The aim is to find, among 14 crystals that contain niobium, a crystal with a formation energy of -0.63 eV/atom within 0.10 eV/atom. Candidates are calculated one after another with r2SCAN in the unnamed plane-wave code.

Below, the mean nearest-neighbour distance of each candidate is given as found in earlier calculations.

\begin{tabular}{lr}
\hline
candidate & mean nearest-neighbour distance (Å) \\
\hline
TiNbMo2 (Cmmm) & 2.707 \\
TaNbRu2 (P4mm) & 2.694 \\
NbAsSe4 (Cmmm) & 2.582 \\
Nb3AlC2 (P6\_3/mmc) & 2.306 \\
NbVSi2 (Pmmm) & 2.546 \\
Sr2ZrNbO6 (I4/m) & 2.153 \\
NbVN2 (Cm) & 2.112 \\
ScNb2VB4 (Amm2) & 2.096 \\
TiNb2N3 (C2/m) & 2.131 \\
Li2Nb2PbO7 (I4/mmm) & 2.036 \\
Ti3NbN4 (Cmmm) & 2.120 \\
Nb2Au3 (I4/mmm) & 2.880 \\
K2TaNbO6 (Fm-3m) & 2.161 \\
HfNbV2N4 (P3m1) & 2.128 \\
\hline
\end{tabular}

For crystals that contain niobium, earlier results suggest that the mean nearest-neighbour distance and the formation energy tend to rise together. Candidates with a larger mean nearest-neighbour distance are therefore expected to have a higher formation energy.

The search begins with NbVSi2. Its formation energy is -0.29 eV/atom.

The result lies above the target. The next candidate therefore has a smaller mean nearest-neighbour distance: Nb3AlC2, at 2.306 Å, which gives -0.68 eV/atom.

That matches the target of -0.63 eV/atom, so this is the crystal that was sought.